At which strain along [010] under uniaxial stress does the volume per atom of Ga2O3 (C2/m) reach 10.829 Å³, to within 0.010 Å³? Calculations with SevenNet-l3i5+D3(BJ) in SevenNet 0.13.0 are used to find out. Calculations can be run only at the following settings: -3, -1.5, 0, +1.5 and +3 %.

At 0 %, the starting point, the result is 10.757 Å³. The value so far is too low. Since stretching a crystal usually gives it more volume, the next setting to try is +1.5 %, which gives 10.825 Å³. Since this is close enough to 10.829 Å³, the search ends at this point.